Using PySCF 2.15.1 with PBEsol, candidates from 8 crystals of space group P6_3/mmc are calculated one by one until the band gap matches 0.64 eV within 0.03 eV.

The following table gives the mean atomic mass, which is known in advance for all candidates:

```
candidate,mean atomic mass (u)
Li3Sb,35.6
Li3N,8.7
Cu,63.5
Li3Bi,57.4
Mn3Ge,59.4
Li3As,23.9
Li3P,12.9
HgTe,164.1
```

Among crystals of space group P6_3/mmc, earlier results show that a higher mean atomic mass mostly goes with a smaller band gap. We use this to choose the next candidate.

Starting with Li3Sb, the result is 0.36 eV. With the value below the target, Li3N is chosen for its lower mean atomic mass of 8.7 u. It yields 1.19 eV. From a linear estimate based on the last two results, the target lies near a mean atomic mass of 26.5 u. We take Li3As (23.9 u) and get 0.59 eV. A straight line through the last two results puts the target at a mean atomic mass of about 22.6 u. Among the candidates left, Li3P comes nearest (12.9 u), and it gives 0.63 eV. That is within the tolerance, so this crystal is the answer, found after four runs.